Which of these 11 crystals of four elements has a formation energy of -1.438 eV/atom, within 0.100 eV/atom? We find out by calculating one candidate after another with PBE in CP2K.

The mean atomic mass is known for all candidates. Here it is:

| candidate | mean atomic mass (u) |
|---|---|
| LaSc2FeO6 (R3) | 38.07 |
| Li2NbVO6 (R-3) | 25.37 |
| Ga2In3Sb4P (R3m) | 100.19 |
| Ga2In4Sb3As3 (Cm) | 99.06 |
| GaIn4As4N (I-4m2) | 84.27 |
| AlGa4InAs6 (P3m1) | 72.52 |
| Ba2Ti3PbO9 (P4/mmm) | 51.30 |
| RbLaHf2S6 (P4/mmm) | 77.37 |
| BaSrCuO3 (C2/m) | 56.08 |
| Ga2InSbP2 (Imm2) | 73.00 |
| Cs2Ge2Br3Cl3 (P-4m2) | 75.71 |

Earlier results on crystals of four elements link the two properties. Where the mean atomic mass is higher, the formation energy is mostly higher as well, and this guides which candidate to try.

Ga2In3Sb4P first. Its formation energy is -0.127 eV/atom.

Since that is too high, we pick a crystal with a lower mean atomic mass, namely AlGa4InAs6 at 72.52 u. It gives -0.341 eV/atom.

Too high. So next a crystal with a lower mean atomic mass: Ba2Ti3PbO9, whose mean atomic mass is 51.30 u. It gives -2.822 eV/atom.

A linear estimate puts the required mean atomic mass at about 63.14 u. Among the remaining crystals BaSrCuO3, at 56.08 u, is nearest. Its result is -1.995 eV/atom.

After four runs, the search ends without a match. The rule behind the search, together with the results, puts the mean atomic mass of the wanted crystal between 56.08 u and 72.52 u, and no candidate we have not yet tried lies in that interval. The nearest result was for BaSrCuO3, with -1.995 eV/atom.